This section describes a search for the biaxial strain in the (001) plane that brings the mean nearest-neighbour distance of ZrFe2Si2 (I4/mmm) to 2.3805 Å, within 0.0020 Å. All runs use PBEsol in GPAW 26.7.0. Calculations are available only at the following settings: -2.4, -1.2, 0, +1.2 and +2.4 %.

A first calculation is carried out at 0 %. It gives 2.3657 Å. With the value too low, the relation that stretching a crystal usually moves its atoms apart determines the side on which to continue. The run at +2.4 % returns 2.3845 Å. The target is enclosed by the runs at 0 % and +2.4 %. A calculation at +1.2 %, which lies between them, gives 2.3751 Å. The target of 2.3805 Å lies between the results for +1.2 % and +2.4 %, which are neighbouring settings, but neither result is within the tolerance. The closer of the two is +2.4 %, with 2.3845 Å. Linear interpolation between the two results places the target at about +1.9 %.